Looking through films that contain antimony for a set ionisation energy

The task is to find, among 10 films that contain antimony, one with an ionisation energy of 5.1 eV, give or take 0.1 eV. Each candidate is calculated in turn with HSE03 in VASP 6.6.1. Before these calculations, the structures had already been relaxed with PBE. The following table shows the band gap of each candidate. These values come from earlier calculations.

| candidate | crystal structure | film | band gap (eV) |
|---|---|---|---|
| AlInSbAs(11-20) | R3m | 4.4 Å | 2.0 |
| AlBSbAs(11-20) | R3m | 7.8 Å | 1.1 |
| Sb4Te3Se3(110) | C2/m | 14.0 Å | 0.9 |
| Ba3Cd2Sb4(010) | C2/m | 4.9 Å | 0.9 |
| AlGa2SbP2(11-20) | P3m1 | 8.1 Å | 1.4 |
| GaIn2SbAs2(010) | Imm2 | 19.6 Å | 0.7 |
| Al2In2SbP3(11-20) | – | 8 Å, Sb at the surface | 1.8 |
| GaInSb2(11-20) | P3m1 | 6.8 Å | 0.9 |
| GaSb(110) | zinc blende | 17.6 Å | 0.8 |
| B2SbP(11-20) | P3m1 | 3.5 Å | 1.3 |

Past calculations on films that contain antimony point to a trend. A larger band gap mostly comes with a higher ionisation energy. This guides the choice of candidates. First up is GaSb(110), with a result of 4.7 eV. This is below the target. A candidate with a larger band gap should help, and AlBSbAs(11-20) has one, at 1.1 eV. Its result is 5.3 eV. That is too high, so the next candidate should have a smaller band gap. The choice is Sb4Te3Se3(110), whose band gap is 0.9 eV. It gives 5.2 eV. This crystal matches 5.1 eV closely enough. The search is over.